We ask at which share of Ti replaced by Zr the band gap of SrTiO3 (cubic perovskite) reaches 2.366 eV within 0.080 eV, and answer this with PBE calculations in VASP 6.6.1. We compute this quantity only at 0, 25, 50, 75 and 100 %.

The search begins at 25 %, which yields 2.046 eV.

The value falls short of the target. Since one run does not reveal the direction, we calculate a second point at 50 % and obtain 2.320 eV. This result lies within the tolerance, and the search ends.